Screening crystals of space group P-4m2 for a target lattice parameter a

We sought, among 13 crystals of space group P-4m2, a crystal with a lattice parameter a of 4.326 Å to within 0.020 Å. Candidates were calculated one after another with SCAN using GPAW. The known values of the mean atomic mass for the candidates are given in the following table.

```
candidate   mean atomic mass (u)
In2SbP                      95.6
Al2SbP                      51.7
CdZnS2                      60.5
Si3Sn                       50.7
Al2AsP                      40.0
GaAlSb2                     85.1
Al2SbAs                     62.7
Cd2TeSe                    107.8
In2SbAs                    106.6
Mg2Cu2SnSb                  69.4
GaAlP2                      39.7
Ga2SbP                      73.0
NaTiCuN2                    32.5
```

For crystals of space group P-4m2, earlier results indicate that the lattice parameter a is mostly larger where the mean atomic mass is higher. The search made use of this relation.

The calculation for Al2AsP, taken first, gives 3.940 Å.

To raise the result, we selected a crystal with a higher mean atomic mass: Ga2SbP, at 73.0 u. Its calculation yields 4.088 Å.

With the value below the target, the search moved to In2SbP, a crystal with a higher mean atomic mass (95.6 u), which gives 4.375 Å.

A straight line through the two most recent results meets the target at a mean atomic mass near 91.7 u. The nearest remaining candidate, GaAlSb2 with 85.1 u, gives 4.336 Å.

With the tolerance met, this crystal is identified as the one sought.